# Finding a target change in volume per atom among point defects in crystals that contain oxygen

Search among 10 point defects in crystals that contain oxygen for a change in volume per atom of −1.3 %, tolerance 0.2 %. Each candidate run separately with MACE-MPA-0 in MACE. Each candidate already has a calculated distance to the site's neighbours. The values are below.

| candidate | crystal structure | defect | mean distance to neighbours (Å) |
|---|---|---|---|
| Li2ZrTeO6 | R3 | Mn-doped, cell of 40 atoms | 2.1125 |
| ScZnInO4 | R3m | Ti-doped, cell of 28 atoms | 1.9241 |
| Ba2TiSnO6 | Fm-3m | 4.17% P | 2.4000 |
| Si2GeSnO8 | Cmm2 | Ga-doped, cell of 24 atoms | 1.9751 |
| ZrTiO4 | P2/c | V-doped, cell of 36 atoms | 2.0032 |
| BaTiO3 | Pmm2 | Nb-doped, −3% biaxial strain in the (100) plane, cell of 40 atoms | 2.0091 |
| Mg3ZnO4 | Pm-3m | Ag-doped, cell of 32 atoms | 2.2864 |
| LiCoO2 | P4/mmm | 12.5% F | 2.1217 |
| MgZnO2 | P3m1 | Cu-doped, cell of 36 atoms | 2.0288 |
| SnO2 | P4_2/mnm | Fe-doped, cell of 24 atoms | 2.0394 |

We pick using a trend seen before in point defects in crystals that contain oxygen. Those with a larger distance to the site's neighbours mostly have a larger change in volume per atom. The trend is not assumed beyond point defects in crystals that contain oxygen. Mn-doped Li2ZrTeO6 first. Result: 2.4 %. The value is too high. With a smaller distance to the site's neighbours of 1.9751 Å, Ga-doped Si2GeSnO8 is next and gives 2.7 %. Result for Ga-doped Si2GeSnO8 went the wrong way. Distance to the site's neighbours alone does not decide it. Continuing. Over target, so smaller distance to the site's neighbours next. Candidate Ti-doped ScZnInO4, distance to the site's neighbours 1.9241 Å. Result: −1.2 %. This is the one. We stop here.